In this exercise we look among 13 crystals of space group P4/nmm for one with an elastic constant C33 of 173 GPa, within 7 GPa. The elastic constant C33 is calculated for one candidate at a time with r2SCAN in VASP 6.6.1. The table below lists the volume per atom of every candidate, taken from earlier calculations.

```
candidate  volume per atom (Å³)
NbSiBi                    19.57
ThSbTe                    30.28
ZrSiS                     17.10
ThNCl                     19.52
ThBiTe                    31.54
MoSeO                     15.62
NbSiAs                    16.17
RbMgBi                    35.93
ZrAg                      20.01
CsMgBi                    38.63
SrMgSi                    25.80
KMgBi                     33.57
ZrSiSe                    18.61
```

For crystals of space group P4/nmm, earlier results suggest that a larger volume per atom mostly goes with a lower elastic constant C33. This trend helps us decide which candidate to try next.

As a first candidate we take CsMgBi, which gives 23 GPa. Since we are below the target, the next candidate should have a smaller volume per atom. We choose SrMgSi, whose volume per atom is 25.80 Å³, and get 71 GPa. Because the value is below the target, we look for a smaller volume per atom and take NbSiAs (16.17 Å³). Its result is 320 GPa. A straight line through the last two results puts the target at a volume per atom of about 21.86 Å³. Of the candidates left, ZrAg is closest, at 20.01 Å³. It gives 153 GPa. A straight line through the last two results puts the target at a volume per atom of about 19.55 Å³. Nearest remaining: NbSiBi (19.57 Å³), which gives 174 GPa. This crystal is therefore the one we were looking for, and the search ends here.